Calculations with r2SCAN in the unnamed code are used to determine the biaxial strain in the (001) plane at which YScSi2O7 (C2) reaches a mean nearest-neighbour distance of 1.734 Å, allowing a deviation of 0.001 Å. Calculations are available only at 0, +1.2, +2.4 and +3.6 %, so the answer can be given only in terms of these settings.

At 0 %, the initial run produces 1.724 Å.

It is established that stretching a crystal usually moves its atoms apart. As the value found up to this point is too low, the search continued at +1.2 %, where the calculation gave 1.728 Å.

The last step went in the right direction but not far enough, so the next run is made further on, at +3.6 %, giving 1.735 Å.

The result is thus within the tolerance, which concludes the search after three runs.

Between the runs already made, the value of exactly 1.734 Å would be reached at roughly +3.26 %, according to an interpolation.